# Screening crystals of space group I4/mmm by shear modulus

Goal: among 9 crystals of space group I4/mmm, one with a shear modulus of 64.96 GPa, within 5.00 GPa. Candidates run one by one with PET-OMAD-S in UPET 0.3.1.

From earlier calculations, the candidates have the following mean nearest-neighbour distances.

| candidate | mean nearest-neighbour distance (Å) |
|---|---|
| Zr2Hf5C7 | 2.3054 |
| AlTl5Bi6 | 3.3769 |
| Ta3Pt4 | 2.7079 |
| Zr2HfN3 | 2.2390 |
| Cs3Rb2I3Br2 | 3.5884 |
| SrCd2Si2 | 2.6994 |
| ZrFe2Si2 | 2.3606 |
| YAl2GaN4 | 2.0365 |
| Sr5CaBi2N2 | 2.7459 |

The choice is guided by earlier results for crystals of space group I4/mmm: where the mean nearest-neighbour distance is larger, the shear modulus is mostly lower.

SrCd2Si2 first: 27.18 GPa. The result is too low, so Zr2Hf5C7 follows, its mean nearest-neighbour distance smaller at 2.3054 Å. Result 151.86 GPa. This is too high, so a crystal with a larger mean nearest-neighbour distance is taken next: ZrFe2Si2, whose mean nearest-neighbour distance is 2.3606 Å. It gives 83.11 GPa. For the wanted crystal, the search rule and the results so far give a mean nearest-neighbour distance between 2.3606 Å and 2.6994 Å. All untried candidates lie outside this range, so the search ends without a match. ZrFe2Si2 came closest, at 83.11 GPa.